The task is to find, among 10 films that contain nitrogen, one with an electron affinity of 2.6 eV, within 0.1 eV. Candidates are calculated one by one with PBEsol in GPAW. Before these calculations, the structures had been relaxed with r2SCAN. For each candidate, the band gap is known from earlier calculations. The table shows these values.

```
candidate,crystal structure,film,band gap (eV)
B4PN3(010),Cm,6.8 Å,1.138
B3P2N(100),Imm2,6.0 Å,0.886
BN(10-10),wurtzite,11.0 Å,3.771
LiSi2N3(110),Cmc2_1,4.6 Å,3.316
Ga2AsN(11-20),P3m1,3.6 Å,2.092
Si2GeN4(010),P2_1/m,5.9 Å,1.614
NaNO2(100),Imm2,5.3 Å,2.231
In2AsN(100),Pmn2_1,5.8 Å,0.610
Si2N2O(010),Cmc2_1,11.1 Å,3.260
InAlN2(11-20),P3m1,8.3 Å,0.825
```

Earlier work on films that contain nitrogen links band gap to electron affinity. A larger band gap mostly comes with a smaller electron affinity. The choice of candidates follows this.

1. The first candidate is In2AsN(100). Its electron affinity comes out at 4.5 eV.
2. Since the result is too high, the next choice is Si2N2O(010), with a larger band gap of 3.260 eV. The calculation gives 3.1 eV.
3. This is too high. The next candidate should have a larger band gap. BN(10-10), at 3.771 eV, gives 2.6 eV.

This crystal is the one we were looking for. The search ends after three runs.